We look for the biaxial strain in the (001) plane that brings the density of NaCrP2S7 (C2) to 2.12 g/cm³, with a tolerance of 0.01 g/cm³, using PBE calculations in VASP 6.6.1. The set of available settings is limited to -1.2, 0, +1.2 and +2.4 %.

At 0 %, the first calculation gives 2.19 g/cm³. Our value is too high. It is known that stretching a crystal usually lowers its density, so the search continues with +1.2 %. This gives 2.15 g/cm³. A straight line through the last two runs reaches the target at about +2.1 %. The nearest available setting is +2.4 %, which gives 2.12 g/cm³. This result is close enough to the target, so no further runs are needed.

Below is a summary of all the runs, kept in the order in which they were made.

| strain (%) | density (g/cm³) |
|---|---|
| 0 | 2.19 |
| 1.2 | 2.15 |
| 2.4 | 2.12 |